**Finding the pressure that gives Sm2TiAlO6 (P4/mmm) a target density**

Which pressure brings the density of Sm2TiAlO6 (P4/mmm) to 7.119 g/cm³, within 0.008 g/cm³? The answer is sought with MACE-MPA-0 in MACE. Calculations are available only at the following settings: 0, 1.5, 3 and 4.5 GPa.

Starting at 0 GPa, the run gives 6.951 g/cm³. So far the result is too low. It is known that pressure raises the density. The search therefore continues with 3 GPa and obtains 7.062 g/cm³. Drawing a straight line through the last two results puts the target near 4.5 GPa. At the nearest setting, 4.5 GPa, the result is 7.116 g/cm³. The result is close enough to the target of 7.119 g/cm³, and the search stops here.